Aim of this experiment: find, among 14 films that contain indium, one with an electron affinity of 3.495 eV (tolerance 0.060 eV). Method: PBE in Quantum ESPRESSO 7.5, one candidate after the other. Previous calculations provide the band gap of all candidates, and we summarise them in the table that follows.

```
candidate	crystal structure	film	band gap (eV)
In3SbAs2(100)	Imm2	8.9 Å	0.7
Ba4In2Te2S5(100)	P4/mbm	8.5 Å	2.0
InCuTe2(11-20)	P3m1	4.4 Å	1.1
Sc3AlInN5(010)	Imm2	6.8 Å	1.2
Ga2In3As5(010)	Cm	8.5 Å	0.9
YIn3O6(0001)	–	10 Å, Y at the surface	1.8
In3Sb2P(11-20)	P3m1	9.1 Å	0.8
Sc3In2N5(110)	I4/mmm	4.6 Å	0.5
KInTe2(101)	I4/mcm	11.4 Å	1.3
Al2In3As4P(010)	Cm	4.2 Å	1.8
InSb(110)	zinc blende	9.3 Å	0.7
YSc2In2N5(110)	I4mm	4.7 Å	0.2
GaInCu2O4(11-20)	P-3m1	4.8 Å	0.3
Ga2In2SbAsN2(11-20)	–	8 Å, Sb at the surface	0.4
```

For films that contain indium, earlier results indicate that the electron affinity is mostly smaller when the band gap is larger. The next candidate is chosen with this in mind.

We begin with Ba4In2Te2S5(100). Result: 2.864 eV. The value falls short of the target. A candidate with a smaller band gap is KInTe2(101) (1.3 eV), and its result is 3.519 eV. This value matches the target of 3.495 eV, so the crystal is the one sought, and we stop here.